## Determination of the strain along [001] under uniaxial stress that yields a target volume per atom in RhSi (P2_1/c)

At which strain along [001] under uniaxial stress does the volume per atom of RhSi (P2_1/c) come to 13.497 Å³, within 0.010 Å³? This is determined from PBE calculations carried out in GPAW. Calculations can be carried out only at -3.6, -2.4, -1.2 and 0 %.

The search begins at -3.6 %, where the value is 13.296 Å³. The current value is too low. It is known that stretching a crystal usually gives it more volume. The search therefore moves to -1.2 %, which yields 13.492 Å³. With this result inside the tolerance, the search ends.